Calculations with PBEsol, run in VASP, are used to locate the share of Mg replaced by Zn at which the formation energy of Mg4Te2SeS (Pm) comes to −0.9935 eV/atom, with a tolerance of 0.0300 eV/atom. Calculations are available at 0, 25, 50, 75 and 100 % and at no other settings.

The search opens with a run at 100 %, which gives −0.5341 eV/atom. Too high a value from the first run, made at the end of the available range, leaves only one direction open. The next run therefore uses 75 % and gives −0.6439 eV/atom. That step was in the right direction, though too short. Going on to 50 % gives −0.7658 eV/atom. Drawing a straight line through the two latest points, one expects the target at roughly 3 %. At 0 %, the nearest setting available, the calculation gives −1.0509 eV/atom. With the target between the values at 0 % and 50 %, the next setting is 25 %, lying between these two. The result is −0.8898 eV/atom. Although the results for the neighbouring settings 0 % and 25 % enclose the target of −0.9935 eV/atom, both remain outside the tolerance. The best of them is 0 %, which gives −1.0509 eV/atom. By linear interpolation the target would be reached at about 9 %.

Gathered here, in the order of their execution, are all the runs described in this section.

```
share replaced (%),formation energy (eV/atom)
100,-0.5341
75,-0.6439
50,-0.7658
0,-1.0509
25,-0.8898
```